This exercise finds the share of P replaced by As giving GeP (single layer) a mean nearest-neighbour distance of 2.468 Å, within 0.005 Å. All runs are PBE calculations in GPAW 26.7.0. Only the settings 0, 33.3, 50, 83.3 and 100 % are available for runs.

The first run, at 83.3 %, gives 2.453 Å.
This is too low, and one run does not show which way to go. A second run at 100 % gives 2.480 Å.
The target of 2.468 Å falls between the results for 83.3 % and 100 %. These are neighbouring settings, and no setting between them is available. Neither result is close enough. The nearest is 100 %, with 2.480 Å, and a straight line between the two results reaches the target at roughly 93 %.